Search among crystals of space group R-3m for a crystal with the wanted band gap

Which of these 9 crystals of space group R-3m comes to a band gap of 4.7 eV within 0.2 eV? Candidates are taken one at a time, with revPBE calculations in GPAW. Before these calculations, all structures were relaxed with LDA. Each candidate's mean atomic mass is already on hand and is given in the table below.

| candidate | mean atomic mass (u) |
|---|---|
| Ag2BrCl | 82.8 |
| BaSrZnMoO6 | 48.2 |
| LiGaO2 | 27.2 |
| Au2BrCl | 127.3 |
| Na2BrCl | 40.3 |
| CoNiSi4 | 38.3 |
| Cu2BrCl | 60.6 |
| Li2BrCl | 32.3 |
| ZrTaC2 | 74.0 |

For crystals of space group R-3m, earlier data show a smaller band gap mostly accompanying a higher mean atomic mass. That trend informs which candidate comes next.

First up is BaSrZnMoO6, which gives 2.1 eV. As the result is below the target, the next candidate should have a lower mean atomic mass. LiGaO2, at 27.2 u, comes out at 4.6 eV. This crystal meets the target of 4.7 eV, so no further candidates need checking.